**MnHg (CsCl type): setting the density by biaxial strain in the (111) plane**

We want to know at what biaxial strain in the (111) plane the density of MnHg (CsCl type) comes to 11.13 g/cm³, give or take 0.04 g/cm³. To find out, we run MACE-MPA-0 in MACE. You can pick from -3, -1.5, 0, +1.5 and +3 %, and no other settings are possible for the runs.

We start at 0 % and get 11.60 g/cm³. It helps to remember that stretching a crystal usually lowers its density. Our value is too high, so +1.5 % is the next setting on the right side, and it gives 11.37 g/cm³. A linear estimate from the last two runs points to about +3.1 %. We take +3 %, the closest available setting, and get 11.12 g/cm³. This value is close enough to the target, and we stop after three runs.

For reference, here are all of the runs in the order they were carried out.

\begin{tabular}{lr}
\hline
strain (\%) & density (g/cm³) \\
\hline
0 & 11.60 \\
1.5 & 11.37 \\
3 & 11.12 \\
\hline
\end{tabular}